A transverse speed of sound of 3.4 km/s, within 0.1 km/s, is the target of this search among 10 crystals of space group P4/mmm. For each candidate, the transverse speed of sound is obtained from a separate SevenNet-0 calculation in SevenNet. Earlier calculations provide the mean nearest-neighbour distance for each candidate. These values are collected below.

```json
[
  {"candidate": "NiPt2W", "mean nearest-neighbour distance (Å)": 2.732},
  {"candidate": "NaLaZr2O6", "mean nearest-neighbour distance (Å)": 2.241},
  {"candidate": "SrCaHf2O6", "mean nearest-neighbour distance (Å)": 2.227},
  {"candidate": "CaTe3", "mean nearest-neighbour distance (Å)": 3.171},
  {"candidate": "TiAl2Cu", "mean nearest-neighbour distance (Å)": 2.729},
  {"candidate": "Zr2SN", "mean nearest-neighbour distance (Å)": 2.455},
  {"candidate": "Ca2SbF", "mean nearest-neighbour distance (Å)": 2.653},
  {"candidate": "HfVN2", "mean nearest-neighbour distance (Å)": 2.149},
  {"candidate": "Sr2TiBiO6", "mean nearest-neighbour distance (Å)": 2.191},
  {"candidate": "Sr2TiNbO6", "mean nearest-neighbour distance (Å)": 2.167}
]
```

Earlier results for crystals of space group P4/mmm show that those with a larger mean nearest-neighbour distance mostly have a lower transverse speed of sound. This is used to guide the choice of candidates. For TiAl2Cu, the first candidate, the calculated transverse speed of sound is 2.9 km/s. A smaller mean nearest-neighbour distance is sought in the next candidate because the last result lies below the target. This leads to Zr2SN, with 2.455 Å, which gives 2.8 km/s. Contrary to expectation, Zr2SN gives a value further from the target. This indicates that the mean nearest-neighbour distance is not all that counts, and further candidates are considered. A smaller mean nearest-neighbour distance is sought in the next candidate because the last result lies below the target. This leads to Sr2TiBiO6, with 2.191 Å, which gives 3.4 km/s. This is within the tolerance around the target of 3.4 km/s, so this crystal is the one sought. The search is ended after three runs.